At which share of Hf replaced by Zr does the density of HfS2 (CdI2 type) come to 4.03 g/cm³, within 0.10 g/cm³? Calculations with HSE06+D3, run in VASP, are used to settle this. Runs are possible only at the following settings: 0, 25, 50, 75 and 100 %.

The first run, at 75 %, gives 4.24 g/cm³. As the result is too high and the direction of change is not yet known, the workflow tries 100 % next and obtains 3.70 g/cm³. Between 75 % and 100 %, two neighbouring settings, the result crosses the target of 4.03 g/cm³, although neither run lands within the tolerance. The workflow reports 75 % as the closest, with 4.24 g/cm³, and notes that interpolating linearly between the two results gives about 85 %.